**Which of the crystals that contain zirconium has the wanted Young's modulus?**

The task is to find, among 11 crystals that contain zirconium, a crystal whose Young's modulus is 180 GPa. A deviation of 9 GPa is allowed. The calculations use PET-OMat-S in UPET, one crystal after another.

Each candidate's formation energy is known from earlier calculations and is shown in the table.

```
candidate          formation energy (eV/atom)
ZrHfTiN3 (P3m1)                       −1.7824
ZrTiSi2 (Pmc2_1)                      −0.8199
ZrTi2WN4 (P-3m1)                      −1.1570
Zr2VCN2 (Immm)                        −1.2305
ZrTiNb2N4 (R3m)                       −1.3477
ZrHfSi2 (Pmc2_1)                      −0.8770
Zr2FePd3 (R-3m)                       −0.4417
ZrHfH2 (Pmm2)                         −0.4162
Zr3CrMo4N8 (P3m1)                     −0.7631
Zr3NbC4 (Pm-3m)                       −0.8261
ZrHfMoN3 (P3m1)                       −1.2823
```

What do earlier results tell us? For crystals that contain zirconium, the Young's modulus is mostly lower when the formation energy is higher. We pick candidates with this in mind. The first candidate is Zr3NbC4. Its Young's modulus comes out as 404 GPa. This is too high. So we pick a crystal with a higher formation energy: ZrHfH2, with −0.4162 eV/atom. It gives 59 GPa. A straight line through the last two results puts the target at a formation energy of about −0.5600 eV/atom. Of the crystals left, Zr2FePd3 comes nearest, with −0.4417 eV/atom. It gives 152 GPa. The result lies below the target. So we turn to Zr3CrMo4N8, which has a lower formation energy of −0.7631 eV/atom. Its value is 362 GPa. The results so far and the search rule place the wanted formation energy between −0.7631 eV/atom and −0.4417 eV/atom. None of the untried candidates has a formation energy in that range. The closest result was that of Zr2FePd3, at 152 GPa. The search ends here after four runs.